I search 9 crystals of space group C2/m for a minimum direct gap of 5.25 eV, allowing 0.10 eV. One candidate at a time, I compute the minimum direct gap with PBE in CP2K 2026.2.

Earlier calculations give the formation energy of each candidate, as listed below.

\begin{tabular}{lr}
\hline
candidate & formation energy (eV/atom) \\
\hline
Al4GeO8 & -2.6364 \\
Sr2ZrGeO6 & -2.7475 \\
Sr2TaInO6 & -2.7158 \\
Sr2SnPbO6 & -1.8833 \\
Li2ScBiS4 & -1.2784 \\
V2Cd2O7 & -1.9706 \\
As4TeSeO4 & -0.5038 \\
HfO2 & -3.5739 \\
MgPbC2N4 & -0.2433 \\
\hline
\end{tabular}

I choose using a trend from earlier results for crystals of space group C2/m: where the formation energy is higher, the minimum direct gap is mostly smaller.

1. I begin with As4TeSeO4 and get a minimum direct gap of 0.42 eV.
2. The value is too low, so the next candidate is HfO2, with a lower formation energy of -3.5739 eV/atom. It yields 5.28 eV.

This is the crystal I was looking for, found after two runs.